### Progress report: searching crystals of three elements for a given effective hole mass

Among 14 crystals of three elements, I am looking for one with an effective hole mass of 1.28 mₑ, within 0.06 mₑ. I calculate the effective hole mass one candidate at a time with optB88-vdW in CP2K 2026.2. The starting point was a set of structures relaxed earlier with r2SCAN.

For each candidate, the band gap from earlier calculations is listed below.

| candidate | band gap (eV) |
|---|---|
| Mg4Zn3O7 (R-3m) | 2.07 |
| HfSnS4 (Imma) | 0.37 |
| TiSiC2 (P6_3mc) | 1.06 |
| TiSi3O8 (P3m1) | 4.18 |
| Ga3In2P5 (R3m) | 0.70 |
| AlGa4As5 (R3m) | 0.54 |
| AlGa2N3 (Immm) | 1.20 |
| CdSnO2 (P2_1/m) | 0.60 |
| GeSnO4 (P-42_1m) | 1.18 |
| ZnCd4Te5 (R3m) | 0.64 |
| NaLi2C3 (Imm2) | 3.59 |
| Sc2GeS4 (I-4m2) | 0.59 |
| K3AuSi4 (Pmmn) | 0.79 |
| Ga2InP3 (P3m1) | 0.81 |

For crystals of three elements, the effective hole mass is mostly larger where the band gap is larger, according to earlier results. This guided my choice.

The first calculation, for TiSi3O8, gives 1.45 mₑ. Since the result is too high, I moved to Mg4Zn3O7, whose band gap is smaller at 2.07 eV. The result is 1.26 mₑ. This meets the target: Mg4Zn3O7 gives 1.26 mₑ, after two runs in total.